The minimum direct gap of Al2O3 (R-3c) depends on the biaxial strain in the (0001) plane, and PBE runs in VASP 6.6.1 are used to find where it reaches 5.984 eV, within 0.030 eV. Runs are available only at the following settings: -1, -0.5, 0, +0.5 and +1 %.

At 0 %, the first run yields 5.853 eV. Too low, but a single run cannot show which way to move. The second run, at −0.5 %, yields 5.973 eV. That lies within the tolerance, which ends the search.